We looked for a minimum direct gap of 2.744 eV, within 0.100 eV, among 11 crystals of space group P2_1/m. One candidate at a time was calculated with GLLB-SC in GPAW. The geometries come from an earlier relaxation with rev-vdW-DF2. The candidates and their known mean atomic mass are listed below.

```
candidate  mean atomic mass (u)
Ge2SeS                    64.07
Mo2SeS3                   61.18
GeSnTeSe                  99.48
PdSeO3                    46.68
WMoO6                     46.97
MoO3                      35.99
SnPbO2                    89.48
PtSnSe4                  104.95
W2SeS3                    90.47
GeSnSeS                   75.59
Sn2SeS                    87.11
```

Among crystals of space group P2_1/m, a higher mean atomic mass mostly goes with a smaller minimum direct gap, according to earlier results. We use this to guide the search.

1. The first calculation, for PtSnSe4, gave 0.441 eV.
2. Since the value was below the target, we chose a crystal with a lower mean atomic mass. The choice was Mo2SeS3, at 61.18 u, which gave 1.740 eV.
3. The value was too low. The next candidate, MoO3, has a lower mean atomic mass of 35.99 u, and it gave 4.128 eV.
4. The last two results define a straight line that reaches the target at a mean atomic mass of about 50.59 u. The nearest remaining candidate, WMoO6 with 46.97 u, gave 3.526 eV.

The search ended without a match. Given the results so far and the rule that guided the search, the wanted crystal should have a mean atomic mass between 46.97 u and 61.18 u. None of the untried candidates falls within this interval. The closest result was that of WMoO6, at 3.526 eV.